# The pressure required for a given density of SnTeO4 (Cmmm)

The question considered here is at which pressure the density of SnTeO4 (Cmmm) reaches 6.84 g/cm³, to within 0.02 g/cm³. It is answered by calculations with PBEsol in GPAW 26.7.0. Only the settings 0, 5, 10 and 15 GPa are accessible to calculation.

The first run, at 0 GPa, gives 6.50 g/cm³.

At this stage the result is too low. It is known that pressure raises the density, and the search therefore moves to 5 GPa, where the value is 6.68 g/cm³.

Drawing a straight line through the two most recent results, one expects the target at roughly 9.4 GPa. At 10 GPa, the nearest setting to this, the value is 6.84 g/cm³.

This value lies within the tolerance, so no further runs are needed.